### Tuning the volume per atom of Sr3SbN (Pm-3m) by pressure

Calculations with PET-OMat-S, performed in UPET 0.3.1, are used to determine the pressure at which Sr3SbN (Pm-3m) attains a volume per atom of 27.33 Å³, within 0.08 Å³. The setting can take only the values 0, 1, 2 and 3 GPa, and no others are available for calculation.

At 0 GPa, the first run yields 28.42 Å³. At this stage the result was too high. It is known that pressure lowers the volume per atom. Accordingly, the search moved to 1 GPa, where the calculated value was 27.83 Å³. A linear estimate from the last two runs places the target near 1.8 GPa. The closest available setting is 2 GPa, which gives 27.29 Å³. This result lies within the tolerance, and the search ended.